**Tuning the maximum zone-centre phonon frequency without LO shift of MgZnO2 (R3m) by pressure**

Goal: the pressure at which the maximum zone-centre phonon frequency without LO shift of MgZnO2 (R3m) reaches 582.97 cm⁻¹, within 2.00 cm⁻¹. Calculations use PBEsol in VASP 6.6.1. The choice is limited to 0, 2, 4 and 8 GPa. Runs at other settings are not possible.

First setting 0 GPa. The value comes out as 542.04 cm⁻¹. An extreme setting was used for the first run. The value it gave was too low. The search can only move one way from there. 4 GPa came next. It gave 563.74 cm⁻¹. By a straight line through the last two results, the target lies near 7.5 GPa. 8 GPa is the closest setting available. It yields 583.97 cm⁻¹. The value is within the tolerance. The target was 582.97 cm⁻¹. Runs made: three runs.

Below is the full list of runs, kept in the order they were made.

```
pressure (GPa)	max. phonon at Γ, no LO shift (cm⁻¹)
0	542.04
4	563.74
8	583.97
```